Calculations with LDA in the unnamed code serve to establish the volume per atom at which Y (fcc) attains a pressure of -4.0 GPa, within 0.5 GPa. The available runs are restricted to the settings 25.989, 27.167, 28.35, 29.531, 30.712, 31.894 and 33.075 Å³.

The search starts at 30.712 Å³, where the result is -1.6 GPa. The last value was too high. Because a smaller volume means a higher pressure, the search continued at 33.075 Å³, where the value is -4.2 GPa. With this result the target of -4.0 GPa is met within the tolerance, and the search ends.